Worked example: the pressure at which SrTi2PbO6 (P4/mmm) reaches a given change in volume per atom

We wish to know the pressure at which the change in volume per atom of SrTi2PbO6 (P4/mmm) comes to −4.32 %, give or take 0.20 %. Calculations with r2SCAN, carried out in the unnamed plane-wave code, will settle the question. The calculations can be carried out only at the following settings: 3, 6, 9 and 12 GPa.

At 6 GPa the calculation gives −2.90 %.

This is too high, and a single run cannot tell us which way to go, so a second run is made at 3 GPa. It gives −1.51 %.

The straight line through the last pair of points crosses the target at about 9.1 GPa, so the next run is at 9 GPa, the nearest setting. It yields −4.20 %.

That result is close enough to the target of −4.32 %, and the search ends after three runs.